We searched for the pressure that brought the lattice parameter a of LaAs (rock salt) to 6.03 Å, within 0.01 Å, using PBEsol calculations performed with GPAW. The grid of settings comprised 0, 1, 2, 3 and 4 GPa only.

Starting at 4 GPa, we obtained 6.01 Å. The value obtained so far was too low. Since pressure usually shortens the lattice parameters, the next run used 2 GPa, which gave 6.06 Å. A straight line through the last two runs reached the target at about 3.2 GPa. The nearest available setting was 3 GPa, which gave 6.03 Å. This was within the tolerance, and the search ended.